This section determines, by PET-OMat-S calculations in UPET, the biaxial strain in the (0001) plane for which the mean nearest-neighbour distance of Co3Ni2Pd2 (R3m) is 2.5077 Å, within 0.0010 Å. The setting can take only the values -1.6, -0.8, 0, +0.8 and +1.6 %, and no others are available for calculation.

The search begins at 0 %, where the result is 2.5263 Å. At this stage the result was too high. It is known that stretching a crystal usually moves its atoms apart. Accordingly, the search moved to −1.6 %, where the calculated value was 2.5078 Å. This satisfies the tolerance. In total the search comprised two runs.